# A beginner's guide to choosing among crystals that contain gallium by band gap

Which of 11 crystals that contain gallium has a band gap of 1.1 eV, within 0.1 eV? We calculate the band gap with MS2 in VASP 6.6.1, one candidate at a time. Earlier calculations give the mean nearest-neighbour distance for every candidate, as shown in the following table.

| candidate | structure | mean nearest-neighbour distance (Å) |
|---|---|---|
| AlGaSbAs | I2_12_12_1 | 2.510 |
| GaBPN | Pmn2_1 | 1.767 |
| NbGa2 | P6/mmm | 2.630 |
| Al3GaAs2P2 | Pm | 2.385 |
| AlGaBiAs | I2_12_12_1 | 2.533 |
| Al3GaSb2As2 | Pm | 2.504 |
| GaInO3 | R3c | 1.969 |
| AlGaAsP | R3m | 2.384 |
| MgGaInO4 | R3m | 1.978 |
| AlGaO3 | cubic perovskite | 1.962 |
| ScAl2Ga2N5 | R3m | 1.927 |

Among crystals that contain gallium, earlier results show that the band gap is mostly smaller when the mean nearest-neighbour distance is larger. This guides our choice of candidate.

Starting with AlGaAsP, we get a band gap of 1.7 eV.

To bring the value down toward the target, we try AlGaBiAs, with a larger mean nearest-neighbour distance of 2.533 Å. The result is 0.3 eV.

A linear estimate from the last two results suggests a mean nearest-neighbour distance of about 2.448 Å. Among the crystals still left, Al3GaSb2As2 is nearest, at 2.504 Å. Its result is 1.1 eV.

This crystal matches the target closely enough, and the search is complete.